The aim is to find the share of Pt replaced by Ir that gives Pt (fcc) an entropy at 298 K of 40.14 J/(K·mol of atoms), within 0.30 J/(K·mol of atoms). This is worked out with a series of calculations using PET-OMAD-S in UPET 0.3.1. The choice is limited to the settings that can actually be calculated, namely 0, 25, 50, 75 and 100 %.

A first calculation at 100 % yields 34.24 J/(K·mol of atoms). The opening run sat at one end of the range of settings, and its value was too low. With only one direction left to explore, we move to 50 %, which produces 36.83 J/(K·mol of atoms). The step was in the right direction but too short, so we go on to 0 % and get 40.34 J/(K·mol of atoms). This meets the target of 40.14 J/(K·mol of atoms) within the tolerance, so no further runs are needed. In all, the search took three runs.